Determination of the strain along [001] under uniaxial stress at which PdSeS (P2_1/c) attains a target transverse strain

The aim was to find the strain along [001] under uniaxial stress at which the transverse strain of PdSeS (P2_1/c) reached -0.143 % within 0.010 %. This was determined from r2SCAN+rVV10 calculations in the unnamed plane-wave code. The grid of settings comprised -1, -0.5, +0.5 and +1 % only.

The first run, at +0.5 %, gave -0.073 %.

The run so far had given a value that was too high. The next setting, +1 %, was taken on the side indicated because a crystal that is stretched in one direction usually shrinks across it. It yielded -0.141 %.

This lay close enough to the target of -0.143 %, and the search stopped after two runs.